At which biaxial strain in the (11-20) plane does the minimum direct gap of ZnGeO3 (R-3) reach 3.32 eV, within 0.01 eV? We answer this with r2SCAN calculations in VASP 6.6.1. The calculations are limited to a fixed set of settings, namely -2.25, -1.5, -0.75 and 0 %.

Our first run is at 0 % and gives 3.28 eV.

Next came -0.75 %, which gave 3.32 eV. It was chosen because the first run, made at the outermost setting, had produced a value that was too low, leaving only the settings on one side. With the result inside the tolerance around the target of 3.32 eV, the search is complete.